The question is at which share of Zr replaced by Hf the volume per atom of ZrTiH2 (Pm) comes to 11.164 Å³ to within 0.010 Å³. It is answered by calculations with vdW-DF-cx in SIESTA. No setting other than 0, 33.3, 66.7 and 100 % can be used in the runs.

First setting: 33.3 %. Result: 11.250 Å³. The result lies above the target. A single run cannot indicate the direction of change, so a second is made at 0 %, returning 11.335 Å³.

Drawing a straight line through the two latest results puts the target near 67 %, so the next run is at 66.7 %. It gives 11.164 Å³. This meets the target of 11.164 Å³: at 66.7 % the result is 11.164 Å³, after three runs in all.